We are looking among 10 crystals that contain scandium for one with a transverse speed of sound of 2.373 km/s, give or take 0.100 km/s. Each candidate is calculated separately with PBEsol in GPAW.

Earlier calculations provide the mean nearest-neighbour distance for every candidate, listed in the following table.

| candidate | mean nearest-neighbour distance (Å) |
|---|---|
| ScInCu2O4 (C2/m) | 1.9092 |
| MgSc4ZnO8 (F-43m) | 2.0427 |
| ScCdPS (R3m) | 2.4806 |
| ScNi3 (Cu3Au type) | 2.5838 |
| LaScO3 (P-6m2) | 2.2083 |
| ScAuSn (half-Heusler) | 2.7791 |
| ScZrTaV (Pmm2) | 2.8374 |
| ScAlN2 (P4/mmm) | 2.1466 |
| YSc2InN4 (P2/m) | 2.2704 |
| Y3ScNi4Bi4 (P-43m) | 2.7221 |

For crystals that contain scandium, earlier results point to a pattern: when the mean nearest-neighbour distance is larger, the transverse speed of sound is mostly lower. We choose candidates with that in mind.

The first calculation, for Y3ScNi4Bi4, gives a transverse speed of sound of 2.509 km/s. Too high. We move to a larger mean nearest-neighbour distance and take ScAuSn, with 2.7791 Å, which gives 2.340 km/s. That matches the target 2.373 km/s within the tolerance, so this is the crystal we wanted.